For ScAl2InN4 (P3m1), the pressure was sought at which the minimum direct gap equalled 2.545 eV to within 0.005 eV. The minimum direct gap was calculated with HSE03 using the unnamed code. The calculations used structures that had previously been relaxed with PBEsol. Runs were possible only at the following settings: 0, 1.5, 3 and 4.5 GPa.

The search began at 0 GPa, where the result was 2.486 eV. Since the first run already lay at an end of the range and fell below the target, the remaining choices lay on a single side. The search moved to 1.5 GPa, where the result was 2.518 eV. A linear estimate from the last two runs placed the target near 2.8 GPa. The run was made at the closest available setting, 3 GPa, and gave 2.548 eV. The value was within the tolerance, so the search concluded after three runs.